Which of 11 crystals of the CsCl type comes to a shear modulus of 47 GPa, within 5 GPa? Calculations with PBEsol in Quantum ESPRESSO, made one candidate at a time, answer this. The mean nearest-neighbour distance of each candidate is known from earlier calculations and is listed in the following table.

```
candidate  mean nearest-neighbour distance (Å)
CsCl                                      3.52
FeRh                                      2.57
TaMo                                      2.76
OsSi                                      2.54
BaLi                                      3.75
WMo                                       2.72
MgHg                                      2.98
CaHg                                      3.22
ZrZn                                      2.85
LaHg                                      3.32
HfBe                                      2.68
```

Earlier results show a tendency among crystals of the CsCl type: a larger mean nearest-neighbour distance mostly goes with a lower shear modulus. This served as a guide for the choice.

A first calculation for HfBe gave 73 GPa. To bring the value down, I chose ZrZn, whose mean nearest-neighbour distance is larger at 2.85 Å. Its result was 50 GPa. With this result inside the tolerance, this crystal is the one sought, found after two runs.